The question is which of the 17 crystals that contain oxygen reaches a band gap of 1.1 eV within 0.1 eV. Each candidate gets its own calculation with PBE in VASP 6.6.1. Earlier calculations give the formation energy for each candidate. They are listed below.

| candidate | formation energy (eV/atom) |
|---|---|
| CaZn2O3 (P3m1) | -1.8343 |
| Li4Te6CO (P-62m) | -0.2522 |
| ZrMoO4F2 (Pmmm) | -2.5667 |
| Co2SO (R-3m) | -0.2549 |
| W4BO (I-4m2) | -0.1000 |
| KScTi2O6 (Pmm2) | -2.9765 |
| WMoO5 (Pmma) | -1.9644 |
| Zn2SnO3 (P6_3mc) | -1.2191 |
| LiPC2O6 (R32) | -1.2430 |
| Hf2GeSnO8 (Immm) | -2.5501 |
| ZrHfSi2O8 (P1) | -3.0598 |
| Sr2WO5 (Pnma) | -2.7195 |
| NaSbO3 (Pnma) | -1.5551 |
| Sr2ZrTiO6 (P4/mbm) | -3.2256 |
| SnSiO4 (Pmma) | -1.9546 |
| MoTeO6 (Pmm2) | -1.2989 |
| Li3AlGa2O6 (P31m) | -2.0715 |

Earlier results on crystals that contain oxygen give a trend. Where the formation energy is higher, the band gap is mostly smaller. The choice of candidate follows it.

The search starts with MoTeO6. The result is 0.0 eV.

That is too low. The next candidate has a lower formation energy. It is WMoO5, at -1.9644 eV/atom, and it gives 0.0 eV.

This is below the target. A candidate with a lower formation energy is needed, and Sr2WO5 (-2.7195 eV/atom) is chosen. It gives 2.8 eV.

Joining the last two results with a straight line gives a target formation energy of about -2.2610 eV/atom. Next is Li3AlGa2O6, the closest left at -2.0715 eV/atom. It gives 1.0 eV.

This crystal matches the target. The search ends after four runs.